**Matching a set maximum zone-centre phonon frequency without LO shift within a group of crystals that contain hafnium**

The search looks among 9 crystals that contain hafnium for one with a maximum zone-centre phonon frequency without LO shift of 567.9 cm⁻¹, within 20.0 cm⁻¹. Each candidate is calculated in turn with r2SCAN in GPAW 26.7.0.

The mean atomic mass is already available for each candidate. It is shown in the table.

| candidate | mean atomic mass (u) |
|---|---|
| HfTaGe2 (P4/mmm) | 126.2 |
| HfPtSi (half-Heusler) | 133.9 |
| HfH2 (fluorite) | 60.2 |
| HfB2 (P6/mmm) | 66.7 |
| ZrHf (WC type) | 134.9 |
| HfSiSe (P4/nmm) | 95.2 |
| HfAl (Cmcm) | 102.7 |
| ZrHfC2 (P4/mmm) | 73.4 |
| HfNiGe (half-Heusler) | 103.3 |

Earlier results for crystals that contain hafnium show that those with a higher mean atomic mass mostly have a lower maximum zone-centre phonon frequency without LO shift. This trend guided the choice of candidates.

The first calculation, for HfSiSe, gives 339.3 cm⁻¹.

This lies below the target. A lower mean atomic mass is needed. HfB2 has 66.7 u and gives 818.8 cm⁻¹.

A straight line through the last two results puts the target at a mean atomic mass of about 81.6 u. Of the remaining candidates, ZrHfC2 comes nearest, with 73.4 u. It gives 571.9 cm⁻¹.

The crystal meets the condition. The search took three runs.